Exercise: at which biaxial strain in the (111) plane does the volume per atom of RuGe (P2_13) reach 15.05 Å³, within 0.04 Å³? We answer this with calculations using PBE in CP2K. A calculation is possible at -2, -1, 0, +1 and +2 %, but at no other setting.

The first run is at -2 %. It gives 14.46 Å³. We have a value that is too low. It is known that stretching a crystal usually gives it more volume. This points to 0 % as the next setting. That run gives 14.86 Å³.

A linear estimate from the last two runs gives about +1.0 %. The nearest available setting is +1 %. There we get 15.07 Å³. That is within the tolerance, and no further run is needed.